Thickness of a film with (11-20) faces as a means to set the mean nearest-neighbour distance of CaCN2 (R-3m)

Using Quantum ESPRESSO with PBE, we search for the thickness of a film with (11-20) faces that brings the mean nearest-neighbour distance of CaCN2 (R-3m) to 1.5279 Å within 0.0010 Å. The accessible settings are restricted to 3.7, 5.6, 7.4 and 9.3 Å.

A first calculation at 3.7 Å yields 1.5007 Å. Since the first run used an end setting and fell short, the remaining candidates lie on one side only. The next run, at 7.4 Å, gives 1.5204 Å.

The direction is right, the step too small. At 9.3 Å, further on, the result is 1.5277 Å. The result lies within tolerance, so the search stops after three runs.

All runs described above are listed below in the order performed.

| thickness (Å) | mean nearest-neighbour distance (Å) |
|---|---|
| 3.7 | 1.5007 |
| 7.4 | 1.5204 |
| 9.3 | 1.5277 |